### Finding the strain along [100] under uniaxial stress that gives ZrSi2O6 (C2) the wanted effective electron mass

At which strain along [100] under uniaxial stress does the effective electron mass of ZrSi2O6 (C2) come to 0.615 mₑ, within 0.005 mₑ? Calculations with PBE in VASP answer this. Only the settings -2, -1, 0, +1 and +2 % can be used for the calculations.

The search begins at 0 %. The result is 0.639 mₑ.

The value is too high, and a single run does not indicate the direction. A second run at +1 % therefore follows, and it gives 0.673 mₑ.

The straight line through the last two points crosses the target at about −0.7 %. Running at −1 %, the closest available setting, gives 0.613 mₑ.

This is within the tolerance, so the search ends here after three runs.

A complete record of the runs, kept in the order in which they were made, is given below.

```
strain (%)	electron mass (mₑ)
0	0.639
1	0.673
-1	0.613
```